I am searching for the strain along [11-20] under uniaxial stress that brings the effective hole mass of WMoSe4 (P-3m1) to 0.817 mₑ, within 0.004 mₑ. Each run is a GFN1-xTB calculation in tblite. For this, I am restricted to runs at -1.2, 0, +1.2 and +2.4 %.

The first run, at +2.4 %, gives 0.730 mₑ. My starting point was already at the end of the range, and the result there was too low. That leaves only one direction to go, so the next run was 0 %, which gave 0.781 mₑ.

Drawing a straight line through the last two points puts the target near -1.7 %. At -1.2 %, the nearest available, the result is 0.815 mₑ. This is within tolerance, so the search ends after three runs.